## Crystals that contain lead screened for formation energy

Which of 8 crystals that contain lead has a formation energy of 0.1780 eV/atom, within 0.0200 eV/atom? The formation energy is calculated with SG4 in VASP 6.6.1, one candidate at a time. The mean atomic mass of each candidate is known in advance:

```
candidate,mean atomic mass (u)
CdPbP2 (I-42d),95
Sn3PbTe4 (Pm-3m),134
CdPbAs2 (I-42d),117
CdPbAsP (I2_12_12_1),106
Hg3PbTe4 (P-43m),165
BaPb2 (CdI2 type),184
SnPb3Te4 (Pm-3m),156
CdPbAsP (P-4),106
```

Earlier results for crystals that contain lead show that those with a higher mean atomic mass mostly have a lower formation energy. This guides the choice of candidates.

We start with SnPb3Te4: -0.3333 eV/atom.

To bring the value up, CdPbP2 is chosen for its lower mean atomic mass of 95 u. It yields 0.1707 eV/atom.

The calculation for CdPbP2 gives 0.1707 eV/atom, which meets the target. In total, two runs were needed.